# Selection of a crystal by band gap from crystals that contain indium

Among 8 crystals that contain indium, a crystal with a band gap of 0.9 eV, within 0.1 eV, was sought by calculating the band gap of one candidate after another with PBEsol in the unnamed plane-wave code.

The formation energy of each candidate is known from earlier calculations and is listed in the following table.

```
candidate    structure  formation energy (eV/atom)
LiTaInP3          Ama2                      -0.165
Al3GaIn2As6         C2                      -0.322
Al3InAs4            Cm                      -0.359
Sc3InN4           Pmmm                      -1.472
Hf2InPt2Sb       I-42d                      -0.910
GaInP2            R-3m                      -0.036
AlGaInSb3       P6_3mc                      -0.072
Ga2In3P5          Imm2                      -0.273
```

For crystals that contain indium, earlier calculations indicate that the band gap is mostly smaller where the formation energy is higher. The search made use of this.

1. Starting with Al3GaIn2As6, the calculation gives a band gap of 0.7 eV.
2. Too low a value calls for a lower formation energy, so Hf2InPt2Sb, with -0.910 eV/atom, follows and gives 0.9 eV.

The target is reached by Hf2InPt2Sb, whose value is 0.9 eV.